Finding the strain along [010] under uniaxial stress that gives Nb4AsP3 (C2) the wanted volume per atom

We want to find the strain along [010] under uniaxial stress at which Nb4AsP3 (C2) has a volume per atom of 16.521 Å³, within 0.020 Å³. The runs are done with PBE in Quantum ESPRESSO. Keep in mind that calculations are available only at -2.4, -1.2, 0, +1.2 and +2.4 %, so the answer has to be one of these settings.

Starting at 0 %, we find 16.422 Å³. So far the result is too low. Recall that stretching a crystal usually gives it more volume. Following that, we try +2.4 % next and obtain 16.608 Å³. A linear estimate from the last two points puts the target near +1.3 %. We take the closest setting, +1.2 %, and obtain 16.516 Å³. This meets the target of 16.521 Å³ within the tolerance, so no further runs are needed.